## Solving for the biaxial strain in the (010) plane at which Si3Ge2SnN8 (Pm) reaches a target minimum direct gap

At which biaxial strain in the (010) plane does the minimum direct gap of Si3Ge2SnN8 (Pm) come to 1.8 eV, within 0.1 eV? We answer this with PBE calculations in the unnamed plane-wave code. The search is limited to the settings -2.4, -1.2, 0, +1.2 and +2.4 %.

The first run is at 0 %. It gives 2.3 eV.

This is too high. One run does not show which way to go. A second run at +2.4 % gives 1.9 eV.

That lies within the tolerance. The search took two runs.